Which of these 13 crystals that contain aluminium reaches a bulk modulus of 123 GPa, within 7 GPa? We find out by running MACE-MPA-0 in MACE on one candidate after another. For reference, these are the volumes per atom of the candidates from earlier calculations.

| candidate | volume per atom (Å³) |
|---|---|
| AlAg3 (Cu3Au type) | 17.19 |
| AlIn2As3 (I-4m2) | 27.40 |
| AlInBi2 (P-4m2) | 36.19 |
| HfAl2GeO6 (P4/mmm) | 9.98 |
| TiAl4W (F-43m) | 15.13 |
| Gd2AlGaO6 (C2/m) | 12.02 |
| Hf2Al3Cu (Cm) | 16.92 |
| Al8NiRhIr2 (C222) | 15.92 |
| KAl9Co2 (P6/mmm) | 17.90 |
| CsAlS2 (Fd-3m) | 33.72 |
| Al4InSb5 (R3m) | 31.04 |
| AlInAsP (Pmm2) | 24.76 |
| Eu2ZnAl3 (R-3m) | 21.69 |

Earlier results for crystals that contain aluminium show that those with a larger volume per atom mostly have a lower bulk modulus. We use this to guide the choice.

1. We begin with AlInAsP, which gives 73 GPa.
2. That is too low, so next we take a crystal with a smaller volume per atom: KAl9Co2, whose volume per atom is 17.90 Å³. It gives 71 GPa.
3. Contrary to the tendency, the result for KAl9Co2 moves away from the target. Other factors besides the volume per atom matter, and we go on. Since the result is below the target, we pick Gd2AlGaO6, with a smaller volume per atom of 12.02 Å³. Result: 157 GPa.
4. A straight line through the last two results puts the target at a volume per atom of about 14.34 Å³. Of those left, TiAl4W comes nearest (15.13 Å³), and it gives 201 GPa.
5. For TiAl4W, the value went the wrong way despite the rule of thumb. Clearly the volume per atom does not decide everything, and the search continues. Since the result is above the target, we pick AlAg3, with a larger volume per atom of 17.19 Å³. Result: 82 GPa.
6. By a linear estimate, the target should sit at a volume per atom near 16.48 Å³. So we try Hf2Al3Cu, whose volume per atom of 16.92 Å³ is closest, and obtain 121 GPa.

This is the crystal we were looking for, found after six runs.